Which of these 14 crystals that contain strontium has a band gap of 0.480 eV, within 0.100 eV? We calculate the band gap one candidate at a time, using LDA+U in SIESTA. Structures were not relaxed in these runs. They had been relaxed earlier with PBEsol. Known mean atomic mass for all candidates:

```
candidate   structure  mean atomic mass (u)
BaSr2Hf3O9      P-3m1                    66
BaSr2Ti3O9      P-3m1                    40
Sr2TiPbO6      P4/mmm                    53
BaSrZrTiO6       Pmm2                    46
BaSrHfTiO6      F-43m                    55
Sr2ZrTiO6      P4/mmm                    41
Sr2TiMnO6      P4/mmm                    37
Sr2ZrTiO6        P4mm                    41
BaSrHf2O6       Fm-3m                    68
BaSrTi2O6       Fm-3m                    42
Sr2ZrTiO6        I4/m                    41
Sr3VMnO8          R3m                    38
Sr2ZrTiO6       Fm-3m                    41
BaSr2Zr3O9      P-3m1                    49
```

Earlier results on crystals that contain strontium are used here. In that group, the band gap is mostly larger where the mean atomic mass is higher.

Run 1 is BaSrZrTiO6. The band gap comes out at 2.679 eV.

Too high. We choose Sr3VMnO8, with a lower mean atomic mass of 38 u. It gives 1.689 eV.

The result is above target. We move to a lower mean atomic mass and pick Sr2TiMnO6 (37 u). Result: 0.000 eV.

Summary after three runs: the wanted crystal should have a mean atomic mass from 37 u to 38 u. This estimate comes from the results and the search rule. No remaining candidate fits the interval. The best result was 0.000 eV, for Sr2TiMnO6.